Tuning the lattice parameter a of MgO (rock salt) by pressure

Looking for the pressure that gives MgO (rock salt) a lattice parameter a of 4.1455 Å (within 0.0040 Å). Using PET-OMAD-S in UPET. The available settings are 0, 3, 6 and 9 GPa. Nothing in between can be run.

First run at 0 GPa: 4.2185 Å.

The result is too high. From physics, pressure usually shortens the lattice parameters. So the search goes to 6 GPa. It gives 4.1700 Å.

By a straight line through the last two points, the target lies at about 9.0 GPa. The run at 9 GPa, the closest setting available, gives 4.1469 Å.

This meets the target of 4.1455 Å. Done after three runs.

Run list, oldest first:

```
pressure (GPa)   a (Å)
0               4.2185
6               4.1700
9               4.1469
```